The aim is to locate the biaxial strain in the (10-10) plane for which the in-plane stress of Ba2TaBiO6 (R-3) comes to 2.78 GPa within 0.30 GPa, using PBEsol in the unnamed plane-wave code. Runs are only possible at -2, -1, +1 and +2 %, so the answer has to come from one of those settings.

The search begins at -1 %, which gives -1.55 GPa. At this point the result is too low. We know that more stretching needs more tensile stress, so the search moves to +2 %, and that run gives 2.88 GPa. That falls within the tolerance, so no further runs are needed. Between the runs, an interpolation puts the exact value of 2.78 GPa at roughly +1.93 %.